Worked example: tuning the density of states near the Fermi level of HfW3C2 (P6_3/mmc) through the biaxial strain in the (0001) plane

For HfW3C2 (P6_3/mmc), we look for the biaxial strain in the (0001) plane at which the density of states near the Fermi level comes to 0.680 states/eV per atom, allowing a deviation of 0.004 states/eV per atom. Each run uses PBEsol in Quantum ESPRESSO. Calculations are available only at the following settings: -2, -1, 0, +1 and +2 %.

The first run, at 0 %, gives 0.718 states/eV per atom. The value is too high, but one result does not show the direction. A second run at −1 % gives 0.694 states/eV per atom. From a linear estimate based on the last two results, the target lies near −1.6 %. At −2 %, the closest setting, the result is 0.678 states/eV per atom. This is within the tolerance, so the search ends.